Calculations with PBEsol in GPAW 26.7.0 are used, one candidate at a time, to find which of 12 crystals that contain hydrogen has a formation energy of -0.436 eV/atom to within 0.070 eV/atom. The table below lists the volume per atom of each candidate, taken from earlier calculations.

| candidate | volume per atom (Å³) |
|---|---|
| CsPTeH2O3 (Cm) | 18.98 |
| Sr2HgH6 (I4/mmm) | 12.48 |
| Na6HS2Cl (C2) | 25.43 |
| RbHClF (Ima2) | 21.26 |
| BaLaBiH8 (C2) | 13.66 |
| CdSiH3F3 (Pmmm) | 13.84 |
| CsKH2F4 (I422) | 16.11 |
| RbHS (P2_1/m) | 25.39 |
| Ca3H2I4 (I4/mmm) | 37.67 |
| Li4SnH4 (I4/m) | 10.49 |
| Li4RhH4 (I4/m) | 8.83 |
| GePbH8 (Amm2) | 9.58 |

The choice of the next candidate draws on earlier results for crystals that contain hydrogen: there, a larger volume per atom mostly accompanies a lower formation energy. The first candidate is CsKH2F4, with a formation energy of -2.293 eV/atom. Since the value is too low, a crystal with a smaller volume per atom is chosen next. This is Li4RhH4, with 8.83 Å³, and it gives -0.439 eV/atom. This crystal is therefore the one that was sought.